**Screening of crystals that contain tin by density of states near the Fermi level**

A crystal with a density of states near the Fermi level of 0.46 states/eV per atom (tolerance 0.02 states/eV per atom) is sought among 12 crystals that contain tin. Each candidate is calculated in turn, using rSCAN in GPAW. Geometries: relaxed earlier with PBE.

Known mean atomic masses of the candidates:

| candidate | mean atomic mass (u) |
|---|---|
| NiAuSn2 (P-3m1) | 123.27 |
| SnC (R-3m) | 65.36 |
| TaGe3Sn4 (P3m1) | 109.21 |
| CuAuSn4Pb4 (C2) | 156.42 |
| SnPb (I-4m2) | 162.95 |
| HgSn2Te2Se (P-3m1) | 128.70 |
| Ge7Sn (Cm) | 78.39 |
| SnSb (WC type) | 120.23 |
| Ge7Sn (Pmm2) | 78.39 |
| GeSn (R-3m) | 95.67 |
| Cd4CuAuSn4 (C2) | 118.50 |
| GeSn (zinc blende) | 95.67 |

For crystals that contain tin, a higher mean atomic mass has mostly been found together with a higher density of states near the Fermi level in earlier results. The next candidate was selected on this basis.

The search begins with HgSn2Te2Se, which gives 0.28 states/eV per atom.

Since the result is too low, CuAuSn4Pb4 follows, its mean atomic mass being higher at 156.42 u. It gives 0.45 states/eV per atom.

This crystal is the one sought, and the search ends here.